**The mean nearest-neighbour distance of ZrSiSe4 (P-4m2) as a function of the pressure**

At which pressure does the mean nearest-neighbour distance of ZrSiSe4 (P-4m2) reach 2.552 Å, within 0.001 Å? We answer this with a series of PET-OMat-S calculations in UPET 0.3.1. Only the settings 0, 1, 2 and 4 GPa were available for the calculations, and any answer must be drawn from them.

The search opens with a run at 0 GPa, which gives 2.565 Å.

The value so far was too high. Because pressure usually brings the atoms closer together, the next run used 1 GPa, which gave 2.558 Å.

A straight line through the last two runs reaches the target at about 1.9 GPa. The nearest available setting is 2 GPa, which gives 2.552 Å.

That is close enough to the target of 2.552 Å, and the search is complete after three runs.